## Finding the biaxial strain in the (0001) plane that gives Mn2TeSe (P-6m2) a chosen maximum atomic spin moment

The question is which biaxial strain in the (0001) plane brings the maximum atomic spin moment of Mn2TeSe (P-6m2) to 4.075 μB within 0.005 μB. It is answered by runs with PBE in SIESTA. Runs are possible only at -2.4, -1.2, 0, +1.2 and +2.4 %.

The first run, at 0 %, gives 4.105 μB.

The result is too high, and one run cannot show the direction. So the next run is at -1.2 %, which gives 4.075 μB.

This matches the target of 4.075 μB within the tolerance. The search stops here.